The aim is to find the strain along [0001] under uniaxial stress at which Al2SbAs (P3m1) has a volume per atom of 25.71 Å³, within 0.03 Å³. Method: PBE+D3(BJ) in the unnamed code. The available settings are -1, 0, +1 and +2 %, and no others can be run.

First run: 0 %, result 25.78 Å³. The value so far is too high. Since stretching a crystal usually gives it more volume, the next setting is −1 %. It gives 25.63 Å³. The search ends without a match. The target of 25.71 Å³ falls between the results for −1 % and 0 %, which are adjacent settings, and both miss the tolerance. 0 % comes closest at 25.78 Å³. Linear interpolation puts the target near −0.5 %.